Protocol: setting the band gap of AgHF2 (R-3m) through the share of Ag replaced by Li

We look for the share of Ag replaced by Li that brings the band gap of AgHF2 (R-3m) to 3.506 eV within 0.100 eV, calculating with HSE06@PBE in GPAW. Before these calculations, the crystal structures had been relaxed with PBEsol. The possible settings for a run are limited to 0, 25, 50, 75 and 100 %, so the answer has to be found among these values.

We begin at 25 %, which yields 3.849 eV. The result exceeds the target. With only one run the direction is unclear, so 50 % is tried as a second point and gives 4.509 eV. The last step went the wrong way, so the next run is at 0 %, on the other side. It gives 3.522 eV. This value satisfies the tolerance, so the protocol stops at this point.